Exercise: setting the minimum direct gap of YAl2GaN4 (C2/m) by changing the strain along [100] under uniaxial stress

Using r2SCAN in VASP 6.6.1, we search for the strain along [100] under uniaxial stress at which the minimum direct gap of YAl2GaN4 (C2/m) equals 2.48 eV within 0.01 eV. You can only run the calculation at the following settings: -1, -0.5, 0, +0.5 and +1 %.

Our first run is at 0 %. The result is 2.44 eV. We are below the target. To find out which direction helps, we run at +0.5 % as well, which gives 2.41 eV. The linear estimate from the last two runs is about −0.67 %. Of the available settings, −0.5 % is nearest. It gives 2.47 eV. The result is within the tolerance, and the search is finished after three runs.